**Selecting from crystals that contain tin by effective electron mass**

Which of 11 crystals that contain tin has an effective electron mass of 0.24 mₑ within 0.03 mₑ? The effective electron mass is calculated with MS2 in GPAW, one candidate at a time. Prior to these calculations, the structures were relaxed with r2SCAN. Previously calculated band gaps of the candidates are given in the table below.

```
candidate,structure,band gap (eV)
BaSrHfSnO6,F-43m,4.493
Cs2GeSnCl6,Pm,3.673
CsSnI2Cl,P4/mmm,0.316
Cs2SnI4BrCl,I4mm,0.882
SiGe2SnO8,C2/m,2.076
Tl2GeSnCl6,Pm,3.087
CaSnO3,cubic perovskite,2.192
Mg2GeSnO6,Cc,2.475
HfSnO4,P-4m2,2.243
Si2GeSnO8,Imm2,3.146
SnSiO4,P321,2.707
```

Among crystals that contain tin, a larger band gap has mostly gone with a larger effective electron mass in earlier results. The choice is guided by this.

For the first candidate, SnSiO4, the effective electron mass is 0.51 mₑ.

Being too high, the result calls for a smaller band gap. CaSnO3, with 2.192 eV, gives 0.23 mₑ.

This is the crystal sought, and the search ends.